### Search over biaxial strain in the (0001) plane for a specified longitudinal speed of sound of InBSbP (R3m)

This memo sets out a search for the biaxial strain in the (0001) plane giving InBSbP (R3m) a longitudinal speed of sound of 4.8 km/s within 0.1 km/s, using PBEsol calculations in Quantum ESPRESSO 7.5. Runs are limited to -1.5, 0, +1.5 and +3 %, and no intermediate settings are available.

We began at 0 %, which gives 5.1 km/s.

The value is above the target. With only one point the direction is unknown, so we tried +3 %, which gives 4.8 km/s.

The value falls within tolerance, which concludes the search after two runs.